### Selecting a crystal from films with (10-10) faces by its surface energy

Which of 15 films with (10-10) faces has a surface energy of 2.7 J/m², within 0.1 J/m²? The surface energy is calculated for one candidate at a time with PBE in the unnamed plane-wave code.

For each candidate, the mean nearest-neighbour distance is already known from previous calculations and is listed below.

```
candidate            crystal structure    film  mean nearest-neighbour distance (Å)
Ni3W2Si(10-10)                P6_3/mmc  12.3 Å                               2.4333
MgCdO2(10-10)                     R-3m   3.6 Å                               2.0887
TaNb2N3(10-10)                     R32   8.9 Å                               2.1576
NbAl5(10-10)                    P6_322   4.3 Å                               2.7066
SnPb2Te2Se(10-10)                P-3m1   3.9 Å                               2.9382
Ti3Ta3Cu2Ru4(10-10)              P-3m1   7.6 Å                               2.5570
CdTe(10-10)                   wurtzite   4.0 Å                               2.7957
ZrN(10-10)                   NiAs type   5.5 Å                               2.2061
Na3LiI4(10-10)                    R-3m   3.9 Å                               2.8696
TiReSi(10-10)                    P-62m   7.9 Å                               2.4974
ZnO(10-10)                    wurtzite   5.7 Å                               1.8933
AuSn(10-10)                  NiAs type   3.8 Å                               2.7936
VMoN2(10-10)                  P6_3/mmc   7.3 Å                               2.0470
MgIn5(10-10)                     P-62m  20.2 Å                               3.2334
MgAlAu2(10-10)                P6_3/mmc   3.8 Å                               2.6875
```

The choice of candidates is guided by earlier results for films with (10-10) faces: there, a larger mean nearest-neighbour distance mostly comes with a lower surface energy. Starting with Ti3Ta3Cu2Ru4(10-10), the calculated surface energy is 2.3 J/m². The result is below the target. The search therefore moves to a crystal with a smaller mean nearest-neighbour distance, Ni3W2Si(10-10) (2.4333 Å), which gives 2.9 J/m². From the last two points, a straight line predicts a mean nearest-neighbour distance of roughly 2.4745 Å. The nearest remaining crystal is TiReSi(10-10), with 2.4974 Å. It yields 2.7 J/m². This crystal is the one that was looked for, so the search ends here.